# Target band gap within crystals of three elements

Goal: find which of 8 crystals of three elements has a band gap of 4.157 eV, within 0.100 eV. The band gap is calculated for one candidate at a time with HSE06 in the unnamed plane-wave code. These calculations use structures previously relaxed with r2SCAN.

Known mean atomic mass of each candidate:

```
candidate  structure  mean atomic mass (u)
Mg3ZnS4        P-43m                    33
GaAuSe2        I-42d                   106
InCuSe2        I-42d                    84
ScInO3          R-3c                    42
HfSnS4           I-4                    71
MgSnP         P4/nmm                    58
NbFeO4          P2/c                    35
PtRhMo2         Pmm2                   122
```

In crystals of three elements, mean atomic mass is a useful guide, since earlier results mostly pair a higher mean atomic mass with a smaller band gap.

The first candidate is GaAuSe2. Its band gap comes out as 0.228 eV. That is below the target, so the next candidate should have a lower mean atomic mass: Mg3ZnS4, whose mean atomic mass is 33 u. It gives 4.101 eV. That matches the target of 4.157 eV within the tolerance. Search done after two runs.